### Dependence of the lattice parameter c of Ga2InAs3 (Imm2) on the pressure

The question here is which pressure gives Ga2InAs3 (Imm2) a lattice parameter c of 5.746 Å, within 0.003 Å. It is answered by a series of GFN1-xTB calculations in tblite 0.8.0. Calculations are available only at the settings 0, 0.5, 1, 1.5 and 2 GPa.

A first calculation at 0.5 GPa gives a value of 5.793 Å. It is established that pressure usually shortens the lattice parameters. Since the value so far is too high, the search moved to 1 GPa, where the calculation gave 5.777 Å. From the last two runs, a linear estimate puts the target at roughly 1.97 GPa. At 2 GPa, the nearest setting available, the result is 5.747 Å. This meets the target of 5.746 Å within the tolerance, and the search concludes after three runs.